Among 13 antimony-doped crystals, I want the one whose change in volume per atom comes to 3.2 % within 0.1 %. The change in volume per atom is calculated with MACE-MPA-0+D3(BJ) in MACE 0.3.16, candidate by candidate. Earlier calculations give the following distance to the site's neighbours for the candidates:

```
candidate    crystal structure                      defect  mean distance to neighbours (Å)
Mo2TeSeS2                 P3m1  Sb-doped, cell of 24 atoms                           2.7343
Al8Se7S                     Pm  Sb-doped, cell of 32 atoms                           2.6116
In2SeS                     R3m  Sb-doped, cell of 32 atoms                           2.7736
Zn3CdS4                  P-43m  Sb-doped, cell of 32 atoms                           2.6620
Mg3ZnGe2O8                R-3m  Sb-doped, cell of 28 atoms                           1.9705
GeSn3O8                   Pmmm  Sb-doped, cell of 24 atoms                           2.0231
Bi4Te3Se3                   Cm  Sb-doped, cell of 30 atoms                           3.0141
ZrSnSe3S                  P3m1  Sb-doped, cell of 24 atoms                           2.7022
WTeS                     P-6m2  Sb-doped, cell of 24 atoms                           2.7555
Si3N4                    I-43d  Sb-doped, cell of 28 atoms                           1.9974
Mo2Se3S                   P3m1  Sb-doped, cell of 24 atoms                           2.7375
Ga2In2TeSe3               P3m1  Sb-doped, cell of 32 atoms                           2.7733
SnS2                 CdI2 type  Sb-doped, cell of 27 atoms                           2.5995
```

Earlier results for antimony-doped crystals show that those with a larger distance to the site's neighbours mostly have a smaller change in volume per atom. I use this to choose the next candidate.

For Sb-doped Zn3CdS4, the first candidate, the change in volume per atom is 1.2 %.

That is below the target. I move to a smaller distance to the site's neighbours and take Sb-doped GeSn3O8 (2.0231 Å), which gives 1.3 %.

Below target, so I go to Sb-doped Mg3ZnGe2O8, with a smaller distance to the site's neighbours of 1.9705 Å, and get 3.2 %.

This is the crystal I was looking for, and the search ends after three runs.